At which biaxial strain in the (001) plane does the density of Rb2WO4 (C2/m) come to 4.89 g/cm³, within a tolerance of 0.01 g/cm³? To answer this, a series of PBEsol calculations was run in Quantum ESPRESSO 7.5. Calculations are available only at 0, +0.75, +1.5 and +2.25 %, so the answer can be given only in terms of these settings.

The first setting tried is 0 %, which gives 4.95 g/cm³.

The present value is too high. Given that stretching a crystal usually lowers its density, the appropriate step is towards +1.5 %, and the run at that setting returned 4.84 g/cm³.

A linear estimate based on the last two runs puts the target near +0.82 %. Since the closest setting available is +0.75 %, the run is made there, with a result of 4.90 g/cm³.

With this value inside the tolerance, the search is complete, having taken three runs in total.